# Matching a target elastic constant C33 across crystals of space group P3m1

We search 11 crystals of space group P3m1 for an elastic constant C33 of 54 GPa within 10 GPa, calculating each candidate separately with PET-OMat-S in UPET. The following table lists the volume per atom for each candidate, taken from earlier calculations.

```
candidate    volume per atom (Å³)
NiPtRh2                      13.9
Al3Sb2P                      26.9
Mg3Hg3Te5Se                  34.4
Hg3TeS2                      30.2
CdPbSe2                      34.9
GaNiCu                       12.6
Li18Si3Sn5                   17.5
Zn5HgSe2S4                   22.4
Hf4TiNbN6                    11.2
Ge3Pb2C3                     17.6
Al4GaInAs6                   24.5
```

Earlier results for crystals of space group P3m1 show that those with a larger volume per atom mostly have a lower elastic constant C33. This guides the choice among the candidates. First, we calculate GaNiCu and obtain 246 GPa. That is too high, so the next candidate has a larger volume per atom: Al4GaInAs6, at 24.5 Å³. It gives 126 GPa. A linear estimate through the last two results gives a volume per atom of about 31.6 Å³ for the target. Hg3TeS2, at 30.2 Å³, comes closest among those left and yields 73 GPa. A straight line through the last two results puts the target at a volume per atom of about 32.2 Å³. Among the remaining candidates, Mg3Hg3Te5Se comes nearest (34.4 Å³), and it gives 59 GPa. This is the crystal the search looks for, so the search stops.